We want to know at which pressure the change in volume per atom of RbHgBr3 (cubic perovskite) comes to -2.92 %, allowing a deviation of 0.30 %. Calculations with r2SCAN+D3(BJ) in VASP 6.6.1 give the answer. The set of allowed settings is limited to 1, 2, 3 and 4 GPa.

As a starting point, we take 2 GPa. The result is -5.65 %.
That is too low. To find out which way to move, a second run at 4 GPa is needed. It gives -9.83 %.
If we draw a straight line through the last two results, it meets the target at roughly 0.7 GPa. We use the closest setting, 1 GPa, and obtain -3.07 %.
Since this is close enough to -2.92 %, the search is complete.